This search aimed to find, among 11 crystals that contain nitrogen, one whose band gap came within 0.10 eV of 3.12 eV. Each candidate was calculated in turn with PBEsol using GPAW 26.7.0. Prior to these calculations, PBE had been used to relax the crystal structures.

For all candidates, the mean atomic mass had already been established. It is listed below.

```
candidate   structure  mean atomic mass (u)
Al4InBN6         P3m1                    26
AlB5N6           P3m1                    14
ScAlN2           C2/m                    25
NbCrMo4N6        P3m1                    51
ScIn2BN4           Pm                    43
YIn4N5           Immm                    62
Sc3AlGa2N6       C2/m                    32
YAlInN3          Imm2                    45
Hf2GeN4            Pm                    69
NaNO2            Imm2                    17
CrWN2            P3m1                    66
```

Earlier results for crystals that contain nitrogen showed that those with a higher mean atomic mass mostly had a smaller band gap, and this guided the choice of candidates. First, NaNO2 was calculated, with a result of 2.43 eV. To bring the value up, the search moved to a lower mean atomic mass: AlB5N6, with 14 u, gave 3.16 eV. This crystal met the target within the tolerance, which concluded the search after two runs.